## Locating a target effective electron mass among crystals of three elements

An effective electron mass of 0.58 mₑ, within 0.02 mₑ, is sought among 11 crystals of three elements, calculating the candidates one by one with MVS in VASP. Before these calculations, the structures were relaxed with r2SCAN.

The band gap of each candidate, known from earlier calculations, is listed below.

| candidate | band gap (eV) |
|---|---|
| ScInN2 (I4_1/amd) | 2.336 |
| ZrSi3C4 (Amm2) | 1.210 |
| YInN2 (I4_1/amd) | 2.105 |
| CdHg5Te6 (P31m) | 1.200 |
| Mg2TeSe (R-3m) | 1.528 |
| HfSi3C4 (Amm2) | 1.384 |
| SrCaO2 (P-3m1) | 3.929 |
| SiSn5N8 (Pm) | 1.482 |
| MgCdO2 (I-42d) | 1.935 |
| NbRhPb (half-Heusler) | 0.859 |
| NbRhGe (half-Heusler) | 0.829 |

In crystals of three elements, as earlier results show, the effective electron mass mostly rises with the band gap, being larger where the band gap is larger, and the choice follows this. For HfSi3C4, the first candidate, the effective electron mass comes out as 0.40 mₑ. The result is too low, which points to a larger band gap. The next candidate is therefore ScInN2, with a band gap of 2.336 eV, and it gives 0.58 mₑ. This crystal matches the target, and the search ends here.